On the pressure required for a chosen change in volume per atom in MnBi (NiAs type)

The aim is to find the pressure at which MnBi (NiAs type) has a change in volume per atom of -4.20 %, to within 0.30 %. Each run uses PBEsol in SIESTA 5.4.2. Runs can be performed at 1.5, 3, 4.5 and 6 GPa and at no other settings.

Starting at 1.5 GPa, the calculation returns -2.01 %.

A value too high at the extreme setting leaves settings on one side only. Of these, 3 GPa comes next. Its result is -4.00 %.

The target was -4.20 %. This result is within the tolerance, so no further run is needed.